Finding the pressure that gives Ca2Zn3O5 (Immm) a chosen lattice parameter a

This section describes a search: at which pressure does the lattice parameter a of Ca2Zn3O5 (Immm) come to 3.130 Å, within 0.009 Å? The calculations were done with MACE-MPA-0, using MACE. The choice is limited to 0, 4, 8 and 16 GPa. Runs at other settings are not possible.

At 0 GPa, the first calculation gives 3.184 Å. The result so far is too high, and pressure usually shortens the lattice parameters. On that basis the search continues with 4 GPa, which returns 3.129 Å. This meets the target of 3.130 Å within the tolerance, so no further runs are needed.